I used PBE in Quantum ESPRESSO 7.5 to find which of 12 single layers reaches an ionisation energy of 6.171 eV. The tolerance was 0.070 eV, and each run covered one candidate. The geometries come from an earlier relaxation with LDA. That is not the method behind the values here.

The band gap of every candidate is already known from earlier calculations. I have listed them below.

| candidate | band gap (eV) |
|---|---|
| MnSnP2S6 | 0.942 |
| TiO2 | 2.892 |
| TiPbBr6 | 1.476 |
| MoSeS | 1.755 |
| NbReW2S8 | 1.782 |
| SnSe2 | 0.780 |
| MnSnP2Se6 | 0.685 |
| CrSBr | 0.543 |
| MoS2 | 1.877 |
| BiSbSe3 | 0.610 |
| MnSnP2Se4S2 | 0.729 |
| BiSbTe3 | 0.832 |

For single layers, earlier results link the two properties. Those with a larger band gap mostly have a higher ionisation energy. I picked candidates on that basis.

I started with MnSnP2Se6, which gives 4.770 eV. That is too low. So the next candidate has a larger band gap: MoSeS, at 1.755 eV. It gives 5.546 eV. Joining the last two results with a straight line, the target falls at a band gap of about 2.617 eV. Of the remaining crystals, TiO2 is closest, at 2.892 eV. It gives 8.321 eV. A straight line through the last two results puts the target at a band gap of about 2.011 eV. MoS2 comes nearest among those left, at 1.877 eV. It gives 5.909 eV. I stopped the search after four runs without a match. We were aiming for 6.171 eV. The results and the search rule put the wanted band gap between 1.877 eV and 2.892 eV. No candidate left untried has a band gap in that window. The closest was MoS2, with 5.909 eV.